# Finding the pressure that gives Al4CuPt (Cmmm) the wanted lattice parameter c

At which pressure does the lattice parameter c of Al4CuPt (Cmmm) reach 4.0515 Å, within 0.0070 Å? To answer this, we ran r2SCAN calculations in VASP 6.6.1. Keep in mind that results exist only at 0, 3, 6, 9 and 12 GPa.

We start at 0 GPa, which gives 4.1920 Å. The value so far is too high. Since pressure usually shortens the lattice parameters, the next setting to try is 3 GPa, which gives 4.1521 Å. That moved toward the target but fell short, so we continue to 6 GPa and get 4.1160 Å. The last two points, joined by a straight line, hit the target at about 11.4 GPa. At 12 GPa, the nearest setting on offer, the result is 4.0526 Å. That result is within the tolerance, which ends the search.